We want a crystal among 11 crystals that contain magnesium whose elastic constant C13 is 31.23 GPa to within 3.00 GPa. Each candidate is calculated separately with SevenNet-0 in SevenNet.

Each candidate's formation energy is already available from earlier calculations, as shown here.

| candidate | structure | formation energy (eV/atom) |
|---|---|---|
| MgHgO2 | R-3m | −1.51 |
| MgHgS2 | R-3m | −0.73 |
| MgZn2CdO4 | P-42m | −1.63 |
| Mg6GaSn | P4/mmm | −0.10 |
| MgZnCd2O4 | R3m | −1.50 |
| MgZrAl2O6 | P4/mmm | −2.66 |
| Mg2ZnCd3Se2S4 | P3m1 | −0.88 |
| Mg2Cu3O5 | R3m | −1.32 |
| Mg3As2 | P-3m1 | −0.58 |
| Mg2TiSiO6 | R3 | −2.83 |
| MgCdCu2O4 | P3m1 | −1.10 |

Earlier results for crystals that contain magnesium show that those with a higher formation energy mostly have a lower elastic constant C13. This guides the choice.

The first calculation, for MgZnCd2O4, gives an elastic constant C13 of 75.64 GPa.

Since the value exceeds the target, we pick Mg3As2, with a higher formation energy of −0.58 eV/atom. Its result is 31.38 GPa.

With this result, the crystal fits the target of 31.23 GPa, and no further candidates are needed. The search took two runs.